For InCl (Cmcm), the strain along [010] under uniaxial stress was sought at which the transverse strain equalled 0.69 % to within 0.06 %. The runs used PET-OMAD-S in UPET 0.3.1. The set of settings at which runs could be made was restricted to -2.4, -1.2, +1.2 and +2.4 %.

Starting at +2.4 %, the calculated value was -0.56 %. The current value was too low, and a crystal that is stretched in one direction usually shrinks across it. Accordingly, +1.2 % was chosen as the next setting. Its run gave -0.29 %. Following a straight line through the last two points, the target was expected at about -3.2 %. The next run, at -2.4 %, gave 0.68 %. The tolerance was met at this point, and the search ended.